The search concerned 13 crystals that contain titanium. A density of 8.159 g/cm³, with a tolerance of 0.300 g/cm³, was to be found, and the candidates were calculated one at a time at the PBEsol level with VASP 6.6.1.

For all candidates, the mean atomic mass was known beforehand. The values are given below.

| candidate | structure | mean atomic mass (u) |
|---|---|---|
| TiTaN | P4/nmm | 80.9 |
| ZrTi2MoS8 | C2/m | 44.9 |
| Mg4HfTiS8 | P222_1 | 41.4 |
| HfTiS4 | Cmmm | 59.1 |
| TiCrAlC | P3m1 | 34.7 |
| TiCoMo | Ima2 | 67.6 |
| Ti3Ag5 | Amm2 | 85.4 |
| Ti4Ni4Si2GeSn | Pm | 56.1 |
| Ti2Co3Ni | Amm2 | 55.2 |
| Ti2Ta2NiRu5 | P4mm | 102.2 |
| BaLu2Ti | P-6m2 | 133.8 |
| Ca2TiTaO6 | I4/m | 40.5 |
| HfTiNb2N4 | Pmm2 | 58.5 |

Since, for crystals that contain titanium, a higher mean atomic mass has mostly been accompanied by a higher density in earlier results, candidates are chosen with this in view.

The calculations began with Mg4HfTiS8, whose density came out as 3.355 g/cm³. The value falls short of the target. Accordingly, Ti2Ta2NiRu5, whose mean atomic mass is higher at 102.2 u, was calculated next and yielded 11.875 g/cm³. A linear estimate from the last two results indicated a mean atomic mass of about 75.7 u. The nearest remaining candidate, TiTaN (80.9 u), yielded 10.807 g/cm³. A result above the target was obtained, so Ti2Co3Ni was selected, having a lower mean atomic mass of 55.2 u. The calculation gave 7.883 g/cm³. This crystal is therefore the one that was sought, and the search is ended.